The aim is to find the thickness of a film with (010) faces at which MgGeN2 (Pna2_1) has an electron affinity of 3.273 eV, within 0.008 eV. Each run is a PBEsol calculation in Quantum ESPRESSO 7.5. The choice of setting is restricted to 6.6, 9.9, 13.2 and 16.6 Å.

A first calculation at 9.9 Å yields 3.364 eV.
The value is too high, and a single point gives no direction. A second run at 16.6 Å gives 3.275 eV.
This is within the tolerance, and the search ends after two runs.